Using TASK in GPAW, we search for the biaxial strain in the (0001) plane at which the band gap of Cd4TeSe2S (P3m1) equals 1.266 eV, give or take 0.020 eV. Structural relaxation was carried out earlier with PBEsol and not repeated for these calculations. Since calculations could be done at -2, -1, 0, +1 and +2 % only, the question must be answered among these values.

The first run, at 0 %, gives 1.392 eV. Too high so far. Since one run alone does not show which way to go, a second one follows at +1 %, yielding 1.472 eV. A linear estimate based on the last two results gives about −1.6 %. The closest setting available is −2 %, and there the result is 1.214 eV. From a straight line through the two latest points, the target should lie at roughly −1.4 %. A run at −1 %, the nearest setting to this, yields 1.302 eV. No available setting meets the tolerance. The neighbouring settings −2 % and −1 % bracket 1.266 eV, yet both miss it. −1 % comes closest, with 1.302 eV, and linear interpolation puts the target at roughly −1.4 %.